## Selection of a crystal by density from crystals that contain zirconium

Which of 9 crystals that contain zirconium had a density of 5.190 g/cm³, to within 0.200 g/cm³, was determined by calculating one candidate at a time with SevenNet-0 in SevenNet.

The candidates and their known values of mean atomic mass were as follows.

| candidate | mean atomic mass (u) |
|---|---|
| ZrTi2MoSi8 (C222) | 42.30 |
| SrZr2PbO6 (P4mm) | 57.33 |
| Zr2TiO6 (Immm) | 36.26 |
| Zr3Ge3N8 (R3) | 43.12 |
| ZrHfCN (R3m) | 73.93 |
| ZrTiSi2O8 (I-4m2) | 26.94 |
| ZrHfSe4 (P-4m2) | 97.60 |
| Zr4Hf2CO5 (P3m1) | 67.82 |
| ZrPdP2 (P4/nmm) | 64.90 |

Among crystals that contain zirconium, a higher mean atomic mass had mostly gone with a higher density in earlier results, and the candidates were chosen accordingly. The search started with SrZr2PbO6, for which the result was 6.326 g/cm³. The result exceeded the target, and Zr3Ge3N8, whose mean atomic mass was 43.12 u, was chosen for its lower mean atomic mass. It gave 5.105 g/cm³. With this result, the crystal that had been sought was found after two runs.